Searching crystals of three elements for a crystal of given longitudinal speed of sound

Among 9 crystals of three elements, find one with a longitudinal speed of sound of 6.2 km/s (tolerance 0.2 km/s). Calculations: PBEsol in the unnamed plane-wave code, one candidate per run.

Candidates and their known mean atomic mass:

| candidate | mean atomic mass (u) |
|---|---|
| LaIrGe (I4_1md) | 134.59 |
| Ce2GdO3 (P-3m1) | 80.91 |
| Sr4Te3S (Pm-3m) | 95.67 |
| TiGeO3 (cubic perovskite) | 33.70 |
| AlGaBi2 (P3m1) | 128.67 |
| Nb2As3P (Cm) | 73.59 |
| Ti2AlW (P4/mmm) | 76.64 |
| Ti4BN3 (Pm-3m) | 30.54 |
| CoNiSn2 (P4/mmm) | 88.76 |

The choice uses a trend from earlier results for crystals of three elements: where the mean atomic mass is higher, the longitudinal speed of sound is mostly lower.

First candidate AlGaBi2, result 3.3 km/s.

Fell short. Next, Ce2GdO3, whose mean atomic mass is lower at 80.91 u, gives 5.5 km/s.

A straight line through the last two results puts the target at a mean atomic mass of about 65.71 u. Closest among those left is Nb2As3P (73.59 u), which gives 6.2 km/s.

So this one matches 6.2 km/s, and the search ends here.